This entry seeks the share of P replaced by As at which Al3InP4 (I-42m) has a lattice parameter c of 11.226 Å. A deviation of 0.020 Å is accepted. The runs use r2SCAN in the unnamed code. Runs are available only at the following settings: 0, 25, 50, 75 and 100 %.

Starting at 0 % gives a value of 11.141 Å.

The opening run used the extreme setting at one end. Its value lay below the target. The remaining candidates all lie on one side of it. Of these, 25 % comes next. It yields 11.237 Å.

The result matches the target of 11.226 Å within the tolerance. The search stops after two runs.

Interpolating between the runs gives about 22.1 % for exactly 11.226 Å.